# Determination of the biaxial strain in the (100) plane at which K4AgAuBi2 (C2/m) attains a specified minimum direct gap

The aim is to find the biaxial strain in the (100) plane at which K4AgAuBi2 (C2/m) has a minimum direct gap of 0.98 eV, to within 0.01 eV. Calculations were performed with PBE using GPAW 26.7.0. Results exist for the settings -1, -0.5, 0, +0.5 and +1 % only. Intermediate settings were not computed.

A first calculation at 0 % gives 1.03 eV. The value is too high, and a single point does not indicate the direction of change. A second run at +0.5 % gives 1.00 eV.

On a straight line through the last two results, the target lies at approximately +0.83 %. At +1 %, the closest available setting, the value is 0.98 eV. As the result falls within the tolerance, the search is complete.